I want to know at what share of Se replaced by Te the mean nearest-neighbour distance of ZrSeS (single layer) comes to 2.633 Å, within 0.002 Å, and I determine this from PBEsol calculations run in VASP. I can run the calculation at 0, 37.5, 62.5 and 75 % and at no other setting.

My first setting was 37.5 %, which gives 2.607 Å. The value is below the target. With only one point I cannot tell which way to move, so I ran a second calculation at 0 %, which gives 2.589 Å. From the last two runs, a linear estimate points to about 92 %, so I chose 75 % as the nearest available setting. It gives 2.633 Å. That is within tolerance, so I stopped there.